To settle which strain along [100] under uniaxial stress yields a maximum zone-centre phonon frequency without LO shift of 55.40 cm⁻¹ for CsSnI2Br (P4/mmm), within 2.00 cm⁻¹, a series of PBEsol calculations was run in GPAW. Runs are available at -1.5, -0.75, 0, +0.75 and +1.5 % and at no other settings.

The search begins at −0.75 %, where the result is 59.53 cm⁻¹. Since the value is too high and the direction is not yet known, a second run is made at +0.75 %. It yields 50.18 cm⁻¹. On a linear estimate, the target lies at about −0.09 %. The nearest setting that can be used is 0 %, and it gives 50.39 cm⁻¹. In the end no setting hits the mark. The neighbouring settings −0.75 % and 0 % give results that bracket the target of 55.40 cm⁻¹, yet neither falls within the tolerance. The closer of the two is −0.75 %, at 59.53 cm⁻¹, and a straight line between the two results would reach the target at roughly −0.41 %.